The task is to find which of 13 crystals of the Cu3Au type has a volume per atom of 28.372 Å³, within 0.700 Å³. The volume per atom is calculated for one candidate at a time with HSE06 in VASP. The following table gives the known mean atomic mass of each candidate.

| candidate | mean atomic mass (u) |
|---|---|
| Ni3Sn | 73.70 |
| Zn3Sn | 78.71 |
| YPb3 | 177.63 |
| Au3Rh | 173.45 |
| FePd3 | 93.78 |
| CaPb3 | 165.42 |
| Ag3Hg | 131.05 |
| SrPb3 | 177.30 |
| CdAg3 | 109.00 |
| ZnAg3 | 97.25 |
| AlPt3 | 153.06 |
| TiAl3 | 32.20 |
| BaPb3 | 189.73 |

To choose the next candidate, the workflow relies on earlier results for crystals of the Cu3Au type: in these, a higher mean atomic mass mostly comes with a larger volume per atom. The search begins with TiAl3, whose volume per atom is 15.459 Å³. Too low, so we choose a higher mean atomic mass. The next candidate is Ag3Hg (131.05 u), which gives 18.639 Å³. That is too low, so the next candidate has a higher mean atomic mass: BaPb3, with 189.73 u. It gives 33.095 Å³. From a straight line through the last two points, the target should lie near a mean atomic mass of 170.56 u. Among the remaining candidates, Au3Rh (173.45 u) is closest, and it yields 16.509 Å³. Fitting a straight line to the last two results places the target at a mean atomic mass of about 185.09 u. YPb3, at 177.63 u, is the closest of those left, and its result is 28.521 Å³. Its result is within the tolerance, so the search stops here with this crystal as the answer.